The aim is to find, among 9 crystals of space group Pm that contain nitrogen, one with a band gap of 1.34 eV (tolerance 0.10 eV). Each candidate is calculated in turn with WC in GPAW. Relaxation of the structures was done earlier with PBE. The known mean atomic mass of each candidate:

| candidate | mean atomic mass (u) |
|---|---|
| YAl3N4 | 28 |
| ScAl3N4 | 23 |
| HfSiGe3SnN8 | 47 |
| Ta2Nb4C3N3 | 68 |
| GaAl3N4 | 26 |
| Si3Ge3N8 | 30 |
| Al3BN4 | 18 |
| Al3InN4 | 31 |
| In4As2PN | 82 |

The choice is guided by earlier results for crystals of space group Pm that contain nitrogen: where the mean atomic mass is higher, the band gap is mostly smaller.

Starting with YAl3N4, the band gap comes out as 2.15 eV. Above the target, hence HfSiGe3SnN8 next, whose mean atomic mass of 47 u is higher. Result: 1.41 eV. This lies close enough to the target of 1.34 eV, which makes this crystal the answer.